## The product of resistivity and mean free path of TaAl3 (I4/mmm) as a function of pressure

This section locates, by PBEsol calculations in the unnamed code, the pressure for which the product of resistivity and mean free path of TaAl3 (I4/mmm) equals 52.083 ×10⁻¹⁶ Ω m² within 0.200 ×10⁻¹⁶ Ω m². Calculations are available only at 0, 3, 6 and 9 GPa.

We begin at 0 GPa, which gives 50.061 ×10⁻¹⁶ Ω m². Starting from an extreme setting, the first run fell short of the target. With one side of the range excluded, 3 GPa was chosen next and gave 52.021 ×10⁻¹⁶ Ω m². The result meets the target of 52.083 ×10⁻¹⁶ Ω m² within the tolerance, ending the search after two runs.